Among 12 crystals of three elements, one with a volume per atom within 0.800 Å³ of 33.447 Å³ is sought. Calculations with r2SCAN in VASP are run for one candidate at a time.

The following table lists the known mean atomic mass of each candidate.

```
candidate  structure  mean atomic mass (u)
ScIn2N3       Cmc2_1                  52.8
AlGa2As3      P6_3mc                  65.2
Sc4InN5         R-3m                  36.5
WSnSe4          Imma                 103.1
Ga4InAs5         I-4                  76.8
Cd5Te3Se2         Cm                 110.3
Pt2WMo5        P-4m2                 131.7
LiInO2        P4/mmm                  38.4
Ge2Bi2Te5         Cm                 133.5
Zn4CI4        I4/mmm                  86.8
Mg3Pd3P4       P-43m                  51.6
Ta2NbP3          P-6                  91.3
```

Earlier results for crystals of three elements show that those with a higher mean atomic mass mostly have a larger volume per atom. This guides the choice of candidates.

1. The search begins with Pt2WMo5, which gives 15.560 Å³.
2. That is too low, so a crystal with a higher mean atomic mass comes next: Ge2Bi2Te5, with 133.5 u. It gives 33.423 Å³.

This is the crystal that was looked for, so the search ends here.